This search asks which of 15 crystals of three elements reaches a formation energy of −0.422 eV/atom, within 0.030 eV/atom. We use PBEsol in GPAW and calculate one candidate at a time.

The table below gives the known mean atomic mass of each candidate.

| candidate | structure | mean atomic mass (u) |
|---|---|---|
| ScNbGa2 | Pmm2 | 69 |
| Na2LiS3 | Amm2 | 25 |
| LiIn2Cu | F-43m | 75 |
| YCo3Ir2 | P6/mmm | 108 |
| Co2GeP | P-6m2 | 55 |
| Ti7NiSi8 | Cm | 39 |
| LiAg2Ge | Heusler | 74 |
| Sc3NiC4 | Immm | 30 |
| In2Ag9Sn | P-3m1 | 110 |
| LuTiRu2 | Heusler | 106 |
| Fe2PdRu | Pmmm | 80 |
| FeCo6Sb | P4/mmm | 66 |
| Fe2Ni5Pd | Pmmm | 64 |
| Ti4FeCo3 | Im-3m | 53 |
| TaCu2Rh | P4/mmm | 103 |

Our choice was guided by earlier results for crystals of three elements, which show that those with a higher mean atomic mass mostly also have a higher formation energy.

1. Our first choice is In2Ag9Sn, with a calculated formation energy of −0.052 eV/atom.
2. Since we are above the target, we look for a lower mean atomic mass. For LiIn2Cu it is 75 u, and the result is −0.034 eV/atom.
3. Against the rule of thumb, LiIn2Cu takes us further from the target. The mean atomic mass is clearly not the whole story, but the search goes on. Since we are above the target, we look for a lower mean atomic mass. For Ti7NiSi8 it is 39 u, and the result is −0.707 eV/atom.
4. The result is below the target. Following the rule of thumb, we turn to a higher mean atomic mass and try FeCo6Sb (66 u), which gives 0.051 eV/atom.
5. Drawing a straight line through the last two results, we expect the target near a mean atomic mass of 49 u. The closest remaining candidate is Ti4FeCo3 (53 u), which yields −0.423 eV/atom.

This crystal fulfils the target of −0.422 eV/atom. It is the one we were looking for, found after five runs.